## Finding the share of Ga replaced by In that sets the volume per atom of AlGa2As2P (Pm)

Question: at which share of Ga replaced by In does the volume per atom of AlGa2As2P (Pm) reach 24.410 Å³, within 0.200 Å³? We answer this with PBEsol calculations in VASP 6.6.1. Runs are only possible at 0, 25, 50, 75 and 100 %.

Starting point: 25 %. This gives 22.738 Å³.

This is too low. One run does not show which way to go, so we try 75 % next. It gives 24.499 Å³.

This value is close enough to the target of 24.410 Å³. The search took two runs.